Which biaxial strain in the (0001) plane brings Na2TaNbO6 (R3) to the wanted band gap

You wanted to know at which biaxial strain in the (0001) plane Na2TaNbO6 (R3) has a band gap of 6.91 eV, to within 0.01 eV. I ran PBE0@PBE in GPAW 26.7.0 at several settings to find out. All structures had been relaxed beforehand with PBE. Keep in mind that the calculations can only be done at -1.5, -0.75, 0, +0.75 and +1.5 %.

Starting at -1.5 %, the calculation gave 6.98 eV. After the first result came back too high at an end of the range, the search could only go one way. -0.75 % was next in line and returned 6.97 eV. Since the last step moved toward the target without reaching it, I continued to 0 % and got 6.95 eV. A straight line through the last two runs reaches the target at about +1.50 %. The nearest setting available is +1.5 %, which gave 6.86 eV. A linear estimate from the last two runs gives about +0.67 %. Running at +0.75 %, the nearest setting available, gave 6.91 eV. That was close enough, so the search ended after five runs.